For CsNaPdI2Br4 (I-4m2), the aim is to find the pressure at which the density becomes 5.061 g/cm³, within 0.050 g/cm³. This was done with r2SCAN, using the unnamed plane-wave code. I should say that runs are possible at 0, 1.5, 3 and 6 GPa and at nothing in between.

Starting at 0 GPa, the result was 4.427 g/cm³. The value so far is too low. Since pressure raises the density, the next setting belongs on the side that corrects this, so I tried 3 GPa, which gives 5.033 g/cm³. That meets the target within the tolerance, so there was no need to go further. In all, the search used two runs.